**Reaching a target mean nearest-neighbour distance in Sr3Zr2HfO9 (P4/mmm) by adjusting the strain along [001] under uniaxial stress**

Using revTPSS in VASP 6.6.1, we look for the strain along [001] under uniaxial stress that brings the mean nearest-neighbour distance of Sr3Zr2HfO9 (P4/mmm) to 2.2436 Å, with a tolerance of 0.0004 Å. The available settings are limited to -1, 0, +1 and +2 %.

The first calculation is done at 0 %. It comes out at 2.2395 Å. Our current value is too low, and stretching a crystal usually moves its atoms apart. The search therefore moves to +1 %, which gives 2.2434 Å. The result falls within the tolerance, so the search is finished after two runs.